The task is to determine the pressure that brings the effective hole mass of BaCl2 (fluorite) to 0.96 mₑ, allowing a deviation of 0.01 mₑ. Each run is a PBEsol+D3 calculation in PySCF. The geometries used here come from an earlier relaxation with PBEsol. Consider only 0, 2, 4 and 6 GPa, since runs at any other setting are not possible here.

The first run, at 0 GPa, gives 1.07 mₑ.
At the outermost setting the value is too high. The remaining candidates all lie on one side, and the next is 2 GPa. This run gives 1.01 mₑ.
A straight line through the last two runs reaches the target at about 3.7 GPa. The nearest available setting is 4 GPa, which gives 0.96 mₑ.
Since this agrees with the target 0.96 mₑ within the tolerance, the search stops here.